Finding the share of Ga replaced by Al at which Ga5In3As8 (Amm2) has the wanted density

Using LDA in CP2K, we search for the share of Ga replaced by Al that brings the density of Ga5In3As8 (Amm2) to 5.397 g/cm³, accepting any result within 0.050 g/cm³. We can run the calculation at 0, 20, 60, 80 and 100 %, but not at settings between these values.

At 0 %, the starting point, the result is 5.548 g/cm³. The first run already used the setting at the end of the range, and its value came out too high. Only settings on one side remain, so the next run used 60 %, which gave 5.006 g/cm³.

A straight line through the last two runs reaches the target at about 17 %. The nearest setting available is 20 %, and it gives 5.373 g/cm³. This result is inside the tolerance, so the search is complete.